This section determines the strain along the line at right angles to a shortest lattice vector under uniaxial stress at which the minimum direct gap of W2Se3S (single layer) reaches 2.031 eV, within 0.009 eV, using HSE06@PBE calculations in GPAW. The crystal structures were relaxed beforehand with r2SCAN. Calculations are available only at the settings 0, +1, +2 and +3 %.

A first calculation at +2 % yields 1.978 eV.

As the value falls short of the target and the direction of change is not yet known, a further run at +3 % is made. It yields 1.920 eV.

A straight line through the last two runs reaches the target at about +1.1 %. The nearest available setting is +1 %, which gives 2.035 eV.

This satisfies the tolerance, which concludes the search.

All runs described above appear in the table below, in the order of their execution.

```
strain (%)	minimum direct gap (eV)
2	1.978
3	1.920
1	2.035
```